**Which strain along [001] under uniaxial stress gives InNi2Sb (Pmma) the volume per atom I want**

Goal: a volume per atom of 17.67 Å³ for InNi2Sb (Pmma), within 0.01 Å³, by adjusting the strain along [001] under uniaxial stress. Calculations: PBE, VASP. The only settings available for runs are -2, -1, 0, +1 and +2 %.

I began with -1 % and got 17.55 Å³. The result so far is too low. Since stretching a crystal usually gives it more volume, I moved to 0 %, which gives 17.61 Å³.

The linear estimate from the last two points is about +1.0 %. I ran the closest available setting, +1 %, and got 17.67 Å³. This meets the target of 17.67 Å³ within the tolerance, and I stopped after three runs.